Finding the share of Zr replaced by Hf that gives Sc3Zr3FeTe2 (Amm2) a chosen formation energy

The question here is at which share of Zr replaced by Hf the formation energy of Sc3Zr3FeTe2 (Amm2) reaches -0.579 eV/atom, to within 0.001 eV/atom. We answer it with MACE-MPA-0 calculations in MACE. The available settings are 0, 33.3, 66.7 and 100 %. Any answer therefore has to be one of these values.

A first run at 0 % returns -0.587 eV/atom. We started at the edge of the range of settings. That result was too low, which left only the settings on one side as candidates. Of these, 33.3 % came next, with a result of -0.583 eV/atom. A linear estimate from the last two runs puts the target at roughly 67 %. The nearest setting available is 66.7 %, and the run there yields -0.576 eV/atom. Here the search stops without success. Settings 33.3 % and 66.7 % sit next to each other, and their results fall on either side of -0.579 eV/atom, but neither is close enough. The nearer one is 66.7 %, which gave -0.576 eV/atom. Drawing a straight line between the two results puts the target at roughly 52 %.